Which pressure gives Ag (P6_3/mmc) a mean nearest-neighbour distance of 2.86 Å, within 0.01 Å? Runs with PBEsol in VASP 6.6.1 are carried out until this is settled. Each run must use one of the following settings: 0, 2.5, 5 and 7.5 GPa.

The run at 2.5 GPa serves as a starting point and gives 2.84 Å.

The value obtained so far is too low. Since pressure usually brings the atoms closer together, the next run uses 0 GPa, which gives 2.86 Å.

This result lies within the tolerance of the target, and the search ends here.